### Tuning the strain normal to the plane of InP (zinc blende) by biaxial strain in the (001) plane

For InP (zinc blende), the biaxial strain in the (001) plane is sought that gives a strain normal to the plane of -0.611 % to within 0.100 %. Each setting is evaluated with GFN1-xTB in tblite 0.8.0. Calculations are available only at -1, -0.5, +0.5 and +1 %, so the question can be answered only for these settings.

The first run, at -0.5 %, gives 0.607 %. As the result is too high and a crystal that is stretched in a plane usually gets thinner across it, the search moves to +0.5 %. That run gives -0.621 %. That value is acceptable, and the search is complete. An interpolation between the calculated points places exactly -0.611 % at about +0.492 %.